The question considered here is which biaxial strain in the (001) plane gives MgAg2SiS4 (I-4) a mean nearest-neighbour distance of 2.3101 Å, to within 0.0010 Å. It is answered with SevenNet-0 calculations carried out in SevenNet. The set of settings at which calculations were possible is limited to 0, +1.5, +3 and +4.5 %.

The search begins at 0 %, where the value obtained is 2.3036 Å. Given that the present result is too low, and given that stretching a crystal usually moves its atoms apart, the appropriate next setting is +3 %. It gives 2.3179 Å.

A straight line through the preceding two runs meets the target at approximately +1.4 %. Since +1.5 % is the nearest setting available, the calculation is made there, giving 2.3104 Å. This value meets the target of 2.3101 Å within the tolerance, so no further runs are required.